At what biaxial strain in the (10-10) plane does the in-plane stress of ScAlN2 (R-3m) come to 3.5 GPa, within 0.5 GPa? This is answered by calculations with PBEsol, carried out in Quantum ESPRESSO. Calculations exist at -1, -0.5, +0.5 and +1 %. Settings in between were not run.

The search starts at +0.5 %, where the result is 2.5 GPa.

The value so far is too low. Since more stretching needs more tensile stress, the next run uses +1 %, which gives 4.9 GPa. Between the neighbouring settings +0.5 % and +1 %, the result passes through the target of 3.5 GPa. Neither of the two results is within the tolerance, however, so no setting is accepted. The closest result comes from +0.5 % and is 2.5 GPa. A linear estimate places the target at about +0.71 %.